Selecting one of the crystals that contain tellurium by its formation energy

The formation energy of 12 crystals that contain tellurium is not yet known. One with −0.630 eV/atom, within 0.070 eV/atom, is wanted. They are calculated one at a time with PBE in the unnamed plane-wave code. The candidates and their known mean atomic mass are as follows:

| candidate | structure | mean atomic mass (u) |
|---|---|---|
| CuHgTeS | P-4m2 | 105.95 |
| MgZn3Te4 | P6_3mc | 91.36 |
| GaCuTeSe | P4/mmm | 84.96 |
| Pd2TeS3 | P2_1 | 72.77 |
| Cd4SnTe2S3 | I4mm | 91.97 |
| KSrLaTeO6 | F-43m | 48.92 |
| MgZnTe2 | R3m | 86.22 |
| Ge3SnTe2SeS | Pm | 87.85 |
| CdHg4TeSe4 | Imm2 | 135.83 |
| Na4MgTe2BrCl | I4mm | 54.09 |
| BaLiBiTeO6 | F-43m | 57.68 |
| NaSrLaTeO6 | F-43m | 47.31 |

Earlier results for crystals that contain tellurium show that a higher mean atomic mass mostly goes with a higher formation energy. This guides the choice among the candidates.

The first candidate is CdHg4TeSe4. Its formation energy comes out at −0.268 eV/atom. The value is too high. So the next pick is CuHgTeS, whose mean atomic mass is lower, at 105.95 u. It gives −0.089 eV/atom. The rule of thumb fails for CuHgTeS, since the result moved away from the target. More than the mean atomic mass plays a role. The search goes on. Since the value lies above the target, we turn to a crystal with a lower mean atomic mass, namely MgZnTe2 with 86.22 u, and obtain −0.655 eV/atom. This is the crystal sought. The search took three runs.